Control of the biaxial strain in the (001) plane to set the density of Nb2AsP (Imm2)

We determine the biaxial strain in the (001) plane at which the density of Nb2AsP (Imm2) reaches 7.28 g/cm³ within 0.01 g/cm³, using MACE-MPA-0 calculations in MACE. Calculations are available only at the following settings: -0.8, 0, +0.8 and +1.6 %.

The first run, at 0 %, gives 7.34 g/cm³. The result so far is too high. Given that stretching a crystal usually lowers its density, +1.6 % is chosen next and yields 7.21 g/cm³. Taking the last two results as linear gives about +0.74 % for the target. The nearest available setting is +0.8 %, with 7.28 g/cm³. The target of 7.28 g/cm³ is thus reached within tolerance after three runs.